# Setting the pressure to reach a chosen band gap in MgZnPI (P3m1)

For MgZnPI (P3m1), we search for the pressure that brings the band gap to 0.979 eV. A result within 0.020 eV counts as a match. The method is PBE, and the program is GPAW 26.7.0. Only the following settings are possible for the runs: 0, 2, 4 and 8 GPa.

At 0 GPa, the first run gives 0.853 eV. The search started at one end of the range, and the result was too low. That leaves only the settings on one side. I chose 2 GPa for the next run. The result was 0.899 eV. From the last two runs, a straight line puts the target near 5.5 GPa. We use 4 GPa, which is nearest. This gives 0.986 eV. This is within the tolerance of the target, so the search ends.